At what biaxial strain in the (100) plane does the density of ScNi6Te2C2 (Pm) come to 6.882 g/cm³, within 0.020 g/cm³? To answer this, we carried out MACE-MPA-0 calculations with MACE 0.3.16. Only the settings -1.2, 0, +1.2 and +2.4 % are accessible in these calculations.

The first run, at 0 %, gives 7.014 g/cm³.

At this point the value is too high. It is known that stretching a crystal usually lowers its density. Following this, we chose +2.4 %, which gives 6.847 g/cm³.

The target therefore lies between the results at 0 % and +2.4 %, so the next run is at +1.2 %, between the two. It gives 6.923 g/cm³.

The search ends without a setting that satisfies the tolerance. Although the target of 6.882 g/cm³ falls between the results at +1.2 % and +2.4 %, both miss it by more than the tolerance. The nearer result is that of +2.4 %, at 6.847 g/cm³, and interpolating linearly gives about +1.8 %.

To make the procedure easier to follow, the runs described above are listed here in the order they were made.

| strain (%) | density (g/cm³) |
|---|---|
| 0 | 7.014 |
| 2.4 | 6.847 |
| 1.2 | 6.923 |